Identification of a crystal with a specified band gap among crystals that contain tin

Among 14 crystals that contain tin, a crystal with a band gap of 3.7 eV (tolerance 0.2 eV) was sought. Each candidate was calculated in turn with HSE06 in VASP. The structures were not relaxed in these runs. They had been relaxed earlier with r2SCAN. The mean atomic mass was known for each candidate in advance:

```
candidate            mean atomic mass (u)
GeSnSb2Te5 (Cm)                     119.2
GeSn (P-6m2)                         95.7
GaSnCl5 (Immm)                       52.2
SnBiPS6 (R3)                         61.2
AlAgSnTe4 (I-4)                     109.1
MgSnPbS3 (P3m1)                      74.4
In2CdSnP4 (I-42m)                    73.1
Sn2Pb2Se3S (I4/mmm)                 115.1
SnF3 (Fm-3m)                         43.9
MnSnO3 (R-3)                         44.3
SiGe4Sn (P2_1)                       72.9
Mg2TiSnO6 (R3)                       31.1
KSn4P3O12 (R3c)                      39.9
SrTi2SnO6 (P4/mmm)                   39.8
```

Earlier results for crystals that contain tin showed that those with a higher mean atomic mass mostly had a smaller band gap. This trend was used to choose the next candidate.

1. The initial candidate, In2CdSnP4, yielded a band gap of 1.3 eV.
2. With the result too low, the search moved to a lower mean atomic mass: Mg2TiSnO6 (31.1 u), which gave 4.9 eV.
3. A linear estimate from the last two results placed the target near a mean atomic mass of 45.1 u. The closest remaining candidate, MnSnO3 at 44.3 u, returned 2.4 eV.
4. A straight line through the last two results put the target at a mean atomic mass of about 37.4 u. Of the remaining candidates, SrTi2SnO6 came nearest (39.8 u) and gave 2.6 eV.

The search ended without a match. Based on the results so far and the rule that guided the search, the wanted crystal was expected to have a mean atomic mass between 31.1 u and 39.8 u, but none of the untried candidates fell in that range. The closest result was that of SrTi2SnO6, at 2.6 eV.